## Biaxial strain in its plane as a route to a target maximum zone-centre phonon frequency without LO shift in WTeSe (single layer)

Task: find the biaxial strain in its plane that gives WTeSe (single layer) a maximum zone-centre phonon frequency without LO shift of 286.7 cm⁻¹, within 0.6 cm⁻¹. The answer comes from r2SCAN+D3(BJ) calculations done in the unnamed plane-wave code. The search is limited to the settings -2, -1, 0, +1 and +2 %, since runs are possible there and nowhere else.

Starting at 0 %, the calculation gives 283.9 cm⁻¹. The value is too low. With only one run the direction is unknown, so the next run is at −2 %. It gives 289.3 cm⁻¹. By a linear estimate from the last two runs, the target lies at about −1.0 %. The next run uses the nearest setting, −1 %, and gives 286.7 cm⁻¹. This is within the tolerance, and the search ends after three runs.